**Which of the single layers reaches a target ionisation energy**

Among 11 single layers, we look for an ionisation energy of 6.6 eV within 0.1 eV, computing each candidate with rVV10 in Quantum ESPRESSO. Before these calculations, we relax the crystal structures with PBE+D3(BJ).

Earlier calculations give the band gap for every candidate, as the following table shows.

| candidate | band gap (eV) |
|---|---|
| GaSe | 1.931 |
| ZrP2H2O6 | 4.343 |
| SnS2 | 1.505 |
| PtS2 | 1.801 |
| MoS2 | 1.790 |
| MgCl2 | 5.964 |
| WMoS4 | 1.794 |
| HfSeS | 0.781 |
| WS2 | 1.944 |
| PbI2 | 2.437 |
| ZrHfO4 | 4.481 |

The choice follows a trend seen in earlier results for single layers. Those with a larger band gap mostly also have a higher ionisation energy.

We start with ZrHfO4. The calculation gives 8.0 eV. Too high. Next comes GaSe, with a smaller band gap of 1.931 eV. We obtain 6.0 eV. Drawing a straight line through the last two results, we expect the target at a band gap of about 2.696 eV. The nearest candidate left is PbI2 (2.437 eV), which yields 6.4 eV. Too low. Next comes ZrP2H2O6, with a larger band gap of 4.343 eV. We obtain 6.6 eV. This crystal matches the target of 6.6 eV, and the search stops after four runs.